We want the strain along [0001] under uniaxial stress at which TiNi9Mo2 (R3m) has a transverse strain of -0.125 %, to within 0.030 %. The runs below use PET-OMat-S in UPET 0.3.1. Keep in mind that the calculations are available at -1, -0.5, +0.5 and +1 % and at no other settings.

Run 1 is at +1 % and yields -0.256 %. At this point the result is too low. It is known that a crystal that is stretched in one direction usually shrinks across it. Following that, the next run uses +0.5 %, and the value there is -0.130 %. That meets the target within the tolerance, which ends the search after two runs.